Our question is which of 12 films that contain tin has an ionisation energy of 7.231 eV, allowing a tolerance of 0.100 eV. We calculate the ionisation energy with LDA in VASP 6.6.1, one candidate after another. It is important to know that the atomic positions and cell shapes came from an earlier relaxation with PBE.

The table below lists the band gap of all candidates, taken from calculations done earlier.

```
candidate,crystal structure,film,band gap (eV)
Cs2SnI6(111),Fm-3m,7.0 Å,0.594
SiGeSn(010),Cm,"8.4 Å, H-capped",1.049
ZnSnO3(0001),R-3,19.1 Å,1.507
SnS(110),Pnma,3.8 Å,0.933
Ge2Sn(11-20),P-3m1,"8.6 Å, H-capped",0.495
GeSnS2(010),Cm,7.9 Å,0.973
PbSnS2(110),Pmc2_1,14.8 Å,1.140
GeSnH(110),–,"9 Å, H-capped, H at the surface",0.465
Ca3Sn2Br10(001),–,"11 Å, Sn at the surface",2.801
SnSiO4(110),C222_1,15.8 Å,2.406
MgSn2O3(010),P2_1/m,8.0 Å,1.397
CsKSnCl6(110),F-43m,14.9 Å,2.473
```

To choose among the candidates, we rely on earlier results for films that contain tin. In those, a larger band gap has mostly been accompanied by a higher ionisation energy. To get started, we calculate SiGeSn(010) and obtain 4.771 eV. The result is too low. Following our rule, we turn to CsKSnCl6(110), which has a larger band gap of 2.473 eV, and obtain 7.405 eV. A linear estimate from the last two results gives a band gap of about 2.379 eV. The closest remaining candidate is SnSiO4(110), at 2.406 eV. The result is 8.580 eV. The rule of thumb did not work for SnSiO4(110), whose result lies further from the target. The band gap is evidently not the whole story, and we keep searching. Since the result is too high, the next candidate should have a smaller band gap. ZnSnO3(0001), at 1.507 eV, gives 7.260 eV. So this is the crystal we were looking for, with a result close enough to 7.231 eV. The search took four runs.